## A survey of crystals that contain zinc for a prescribed band gap

The search covers 11 crystals that contain zinc, of which one with a band gap of 0.85 eV, to within 0.07 eV, is required. Each candidate is calculated individually with LDA in FLEUR MaX-R8.1. Relaxation of the crystal structures was carried out in advance with PBE.

Each candidate is listed below with its mean atomic mass, which does not need to be calculated.

```json
[
  {"candidate": "ZnPb2", "structure": "I4/mcm", "mean atomic mass (u)": 159.93},
  {"candidate": "ZnSe", "structure": "wurtzite", "mean atomic mass (u)": 72.18},
  {"candidate": "Na2ZnO2", "structure": "P2_1/c", "mean atomic mass (u)": 28.67},
  {"candidate": "MgZnO2", "structure": "P-6m2", "mean atomic mass (u)": 30.42},
  {"candidate": "Zn2TeSe", "structure": "Amm2", "mean atomic mass (u)": 84.33},
  {"candidate": "ZnGeN2", "structure": "Pna2_1", "mean atomic mass (u)": 41.51},
  {"candidate": "ZnHg2Te2S", "structure": "Cm", "mean atomic mass (u)": 125.64},
  {"candidate": "MgZn2O3", "structure": "Cmc2_1", "mean atomic mass (u)": 33.84},
  {"candidate": "KZnF3", "structure": "cubic perovskite", "mean atomic mass (u)": 32.29},
  {"candidate": "ZnCo2Te4", "structure": "spinel", "mean atomic mass (u)": 99.09},
  {"candidate": "Zn4S3O", "structure": "P-43m", "mean atomic mass (u)": 46.71}
]
```

Earlier results for crystals that contain zinc show that those with a higher mean atomic mass mostly have a smaller band gap, and this guides the choice of candidates.

1. ZnPb2 is calculated first and gives 0.00 eV.
2. This result is too low, so a crystal with a lower mean atomic mass is taken next: ZnHg2Te2S, with a mean atomic mass of 125.64 u. It gives 0.00 eV.
3. Being too low, this value points to a crystal with a lower mean atomic mass. Zn2TeSe, with 84.33 u, is calculated next and gives 0.00 eV.
4. To raise the result, the search moves to a lower mean atomic mass, selecting Zn4S3O (46.71 u). The value obtained is 0.86 eV.

This crystal thus satisfies the criterion, and the search ends here.